# Matching a desired density among crystals that contain scandium

Calculations with PBE in VASP, one candidate at a time, are used to find which of 9 crystals that contain scandium has a density of 5.5 g/cm³, allowing 0.1 g/cm³.

The table below lists the mean atomic mass of each candidate, which is already known.

```
candidate           mean atomic mass (u)
YSc2In2N5 (Imm2)                   47.85
La3ScO6 (Cm)                       55.77
Sc3AlN4 (Cmmm)                     27.23
Ba2ScNbO6 (P4/mmm)                 50.85
La3ScO6 (Amm2)                     55.77
LuScO3 (I4/mcm)                    53.58
YScV2O6 (P-3m1)                    33.17
KScHfSnO6 (Pm)                     47.72
Sc2CdO4 (I-4)                      38.05
```

Earlier results for crystals that contain scandium offer a useful guide: among them, a higher mean atomic mass mostly goes with a higher density. That pattern shapes the choice of which candidate to try. The calculation begins with Ba2ScNbO6 and returns 5.9 g/cm³. The value lies above the target. A lower mean atomic mass is needed, and KScHfSnO6, with 47.72 u, gives 5.6 g/cm³. That is within the tolerance, so this crystal is the one the search was looking for, found after two runs.